We want to find the biaxial strain in the (110) plane at which FeCo (CsCl type) has a mean nearest-neighbour distance of 2.414 Å, give or take 0.001 Å. To get there, we run PBEsol in VASP. The runs are limited to 0, +1.5, +3 and +4.5 %, with nothing in between.

We start at 0 % and get 2.424 Å.

Too high on the first try, and that was at the end of the range, so there is nothing further in that direction. We go to +3 %, which comes out at 2.413 Å. That lands inside the tolerance around the target of 2.414 Å, so we stop.